Finding a match for a specified volume per atom among crystals with the fluorite structure

We searched among 12 crystals with the fluorite structure for one with a volume per atom of 21.9 Å³, within 0.5 Å³, calculating the volume per atom with PET-OMat-S in UPET 0.3.1 for one candidate at a time.

As a guide to the search, the table below lists the mean atomic mass of each candidate, which is already known.

```json
[
  {"candidate": "PbF2", "mean atomic mass (u)": 82},
  {"candidate": "CuRu2", "mean atomic mass (u)": 89},
  {"candidate": "CrH2", "mean atomic mass (u)": 18},
  {"candidate": "HfH2", "mean atomic mass (u)": 60},
  {"candidate": "NiCu2", "mean atomic mass (u)": 62},
  {"candidate": "TiO2", "mean atomic mass (u)": 27},
  {"candidate": "ZrCl2", "mean atomic mass (u)": 54},
  {"candidate": "BaF2", "mean atomic mass (u)": 58},
  {"candidate": "VO2", "mean atomic mass (u)": 28},
  {"candidate": "IrSn2", "mean atomic mass (u)": 143},
  {"candidate": "NiAs2", "mean atomic mass (u)": 70},
  {"candidate": "CdH2", "mean atomic mass (u)": 38}
]
```

Earlier results for crystals with the fluorite structure link a higher mean atomic mass to a larger volume per atom in most cases, and this tendency served as a guide in choosing among them.

We began with BaF2, for which the calculation yields 20.7 Å³. This is below the target, so we turned to a crystal with a higher mean atomic mass, namely NiAs2 (70 u), which gives 17.0 Å³. Contrary to the rule of thumb, the result for NiAs2 moved away from the target, indicating that the mean atomic mass is not the sole factor, and the search continued with the remaining candidates. As the value lies below the target, the search continued with CuRu2, which has a higher mean atomic mass of 89 u and gives 15.0 Å³. Against the rule of thumb, CuRu2 yields a value further from the target, so the mean atomic mass alone cannot account for the trend. We continued with the candidates still left. As the value lies below the target, the search continued with IrSn2, which has a higher mean atomic mass of 143 u and gives 22.2 Å³. This crystal is therefore the one sought, and the search ended after four runs.